Share of Cl replaced by I and the volume per atom of Mg2CdPCl3 (P4/mmm)

In this example, runs with PET-OMat-S in UPET 0.3.1 are made at different settings of share of Cl replaced by I until the volume per atom of Mg2CdPCl3 (P4/mmm) lies within 0.40 Å³ of 27.75 Å³. Runs can be carried out at 0, 16.7, 66.7, 83.3 and 100 %, and at no other setting.

A first calculation at 66.7 % gives 26.99 Å³. With the value below the target and no trend yet known, the next run is at 83.3 %. It yields 27.88 Å³. The result lies within the tolerance of the target value, and the search stops after two runs.